For HfSi3Ge3C (Pmm2), we ask which biaxial strain in the (100) plane gives a volume per atom of 19.30 Å³, with a tolerance of 0.03 Å³, and answer it with PBEsol runs in VASP. Runs can be performed at -3, -2, -1 and 0 %, but not at any intermediate setting.

At -3 %, the first result is 18.60 Å³. So far the value is too low. We know that stretching a crystal usually gives it more volume, so the search continues with -1 % and obtains 19.05 Å³.

By a linear estimate the target lies near +0.1 %. The nearest setting we can use is 0 %, which gives 19.29 Å³. This lies within the tolerance, which completes the search.